The aim is to find the number of layers at which WSe2 (P6_3/mmc) has an electron affinity of 4.067 eV, within 0.020 eV. The runs were made with rev-vdW-DF2 in Quantum ESPRESSO. Calculations can be run only at the settings 1, 2, 3 and 5 layers, so the answer has to be taken from among these values.

The result of the first run, at 3 layers, is 3.992 eV. This lies below the target. To see which way the value moves, a second run is made at 1 layer, which gives 3.690 eV. The result moved further from the target, so the next setting is 5 layers, on the other side. It gives 4.055 eV. This is close enough to the target to fall within the tolerance, and the search finishes with three runs.